Runs with SevenNet-0 in SevenNet are made on 10 crystals of space group Pmmm, one candidate at a time, to find one with a shear modulus of 49.7 GPa to within 2.0 GPa. From earlier work, the mean nearest-neighbour distance of each candidate is as follows.

| candidate | mean nearest-neighbour distance (Å) |
|---|---|
| Ti2SiSnO8 | 1.919 |
| CoNi2W | 2.499 |
| MnFe2Ni | 2.483 |
| TiTaAl2 | 2.787 |
| MnFeNi5Pt | 2.491 |
| Hf2SiSnO8 | 1.970 |
| FeCoNiPd | 2.531 |
| Zr2SiSnO8 | 1.974 |
| Fe2PdPt | 2.671 |
| MnFe2Ni5 | 2.454 |

For crystals of space group Pmmm, earlier data show a lower shear modulus mostly accompanying a larger mean nearest-neighbour distance. That trend informs which candidate comes next.

We begin with Zr2SiSnO8. Its shear modulus is calculated as 86.4 GPa. Above target, hence a candidate with a larger mean nearest-neighbour distance: MnFe2Ni, with 2.483 Å, giving 54.8 GPa. The last two results, joined by a straight line, point to a mean nearest-neighbour distance of about 2.565 Å. Running FeCoNiPd (2.531 Å), the nearest remaining, gives 48.9 GPa. This crystal is the one sought, and the search ends.